Screening crystals of space group P2_1/m that contain oxygen for a target density

Among 9 crystals of space group P2_1/m that contain oxygen, a crystal with a density of 5.74 g/cm³, within 0.10 g/cm³, was sought. Candidates were calculated one after another using PBEsol in Quantum ESPRESSO.

Each candidate is listed below with its mean atomic mass, which was known before the search.

\begin{tabular}{lr}
\hline
candidate & mean atomic mass (u) \\
\hline
CsKPbO3 & 71 \\
KClO3 & 25 \\
KIO3 & 43 \\
Y2O3 & 45 \\
Na2H3CO4F & 13 \\
BaTeO3 & 63 \\
KBrO3 & 33 \\
K2HBrO & 35 \\
NaClO3 & 21 \\
\hline
\end{tabular}

In earlier results for crystals of space group P2_1/m that contain oxygen, a higher density was mostly found where the mean atomic mass was higher. This trend guided the search. For the first candidate, NaClO3, the calculated density was 2.51 g/cm³. Being too low, the value called for a crystal with a higher mean atomic mass. BaTeO3, at 63 u, was chosen and gave 5.68 g/cm³. Its result lay close enough to the target of 5.74 g/cm³, so this was the crystal that was looked for.